Which of 10 crystals of space group P4mm that contain oxygen has a band gap of 1.165 eV, within 0.060 eV? Each candidate is calculated in turn. The calculations use optB88-vdW in CP2K.

For each candidate, the mean nearest-neighbour distance is known from previous calculations. The table collects these values.

```
candidate  mean nearest-neighbour distance (Å)
ZnHgSn2O4                                 2.19
SrSnO2                                    2.32
PbTiO3                                    2.01
CaSnO2                                    2.25
TiGeO3                                    1.93
BaSrTi2O6                                 2.09
ZrTiPb2O6                                 2.09
GeSnO2                                    2.17
ZnCuSn2O4                                 2.07
ZnGeSn2O4                                 2.13
```

Earlier results for crystals of space group P4mm that contain oxygen show a trend. Those with a larger mean nearest-neighbour distance mostly have a smaller band gap. This guides the choice. The rule applies only to crystals of space group P4mm that contain oxygen.

The first candidate is ZrTiPb2O6. Its band gap comes out at 1.803 eV. The result is above the target. So a crystal with a larger mean nearest-neighbour distance comes next: GeSnO2, at 2.17 Å. It yields 1.148 eV. This crystal is the one sought. The search ends.